# Pressure as a control on the lattice parameter c of NbBiO4 (Cmmm)

At which pressure does the lattice parameter c of NbBiO4 (Cmmm) come to 3.22 Å, within 0.01 Å? We answer this with MACE-MPA-0+D3(BJ) calculations in MACE 0.3.16. Runs are available at 0, 4, 8, 12 and 16 GPa and at no other setting.

The first run, at 0 GPa, gives 3.30 Å. With the value too high, the study turns to the side that the physics favours, because pressure usually shortens the lattice parameters. It runs 8 GPa and obtains 3.26 Å. From the last two runs, a linear estimate puts the target at about 16.0 GPa. The run at 16 GPa, the nearest available setting, returns 3.22 Å. That meets the target of 3.22 Å within the tolerance, and the search stops after three runs.